The question addressed here is which of 15 crystals of two elements has a bulk modulus of 140 GPa, within 7 GPa. The bulk modulus is calculated with WC in SIESTA, one candidate at a time.

The mean nearest-neighbour distance of each candidate is known from earlier calculations and is listed below.

```
candidate             mean nearest-neighbour distance (Å)
InBi (zinc blende)                                   2.92
BeO (zinc blende)                                    1.65
AlAs (zinc blende)                                   2.47
CdS (rock salt)                                      2.70
MgPd (P4/mmm)                                        2.74
RbH (rock salt)                                      2.97
InN (zinc blende)                                    2.18
Ti2Pt (antifluorite)                                 2.62
FeAu3 (Cu3Au type)                                   2.84
AlF3 (ReO3 type)                                     1.81
CsH (rock salt)                                      3.13
Na5Li3 (Im-3m)                                       3.41
HgSe2 (Pa-3)                                         2.57
CsBr (P6_3/mmc)                                      3.50
KH (rock salt)                                       2.81
```

In earlier results for crystals of two elements, the mean nearest-neighbour distance and the bulk modulus mostly move in opposite directions: a larger mean nearest-neighbour distance goes with a lower bulk modulus. This is used to select candidates.

The search begins with RbH, which gives 10 GPa.

The result lies below the target. Moving to a smaller mean nearest-neighbour distance, the next candidate is AlF3, at 1.81 Å, and it gives 126 GPa.

A straight line through the last two results puts the target at a mean nearest-neighbour distance of about 1.67 Å. BeO comes nearest among those left, at 1.65 Å. It gives 256 GPa.

After three runs, no crystal satisfying the criterion has been found. The results obtained and the rule that directed the search indicate a mean nearest-neighbour distance in the range from 1.65 Å to 1.81 Å for the wanted crystal. No candidate that has not yet been tried lies in this range. The nearest value recorded is 126 GPa, for AlF3.